The aim of this series of runs is to find the strain along [001] under uniaxial stress at which the mean nearest-neighbour distance of Zr2HfWC4 (Cm) reaches 2.2407 Å, within 0.0004 Å. Each run is a PBEsol calculation in GPAW. Calculations in this data set can be run only at -0.5, 0, +0.5 and +1 %, and no intermediate settings are available.

A first calculation at 0 % returns 2.2379 Å. The value so far was too low, and since stretching a crystal usually moves its atoms apart, the search moved to +1 %, which gave 2.2429 Å. According to a linear estimate based on the last two runs, the target is reached at about +0.56 %. The nearest available setting is +0.5 %, where the result is 2.2408 Å. The result falls within the tolerance around the target 2.2407 Å, which ended the search after three runs.